Matching the in-plane stress of Ga2InB2P5 (I-4m2) to a target through the biaxial strain in the (001) plane

We searched for the biaxial strain in the (001) plane that brings the in-plane stress of Ga2InB2P5 (I-4m2) to 1.7 GPa within 0.2 GPa, using PET-OMAD-S in UPET. No setting other than -1, -0.5, +0.5 and +1 % can be run.

Starting at -1 %, we obtain -1.8 GPa. The current value is too low. More stretching needs more tensile stress, so +0.5 % is the next choice, and it gives 0.9 GPa. From a straight line through the last two runs, the estimate is +0.94 %. The run at +1 %, nearest to it, gives 1.7 GPa. That matches 1.7 GPa within tolerance, so the search stops here, after three runs.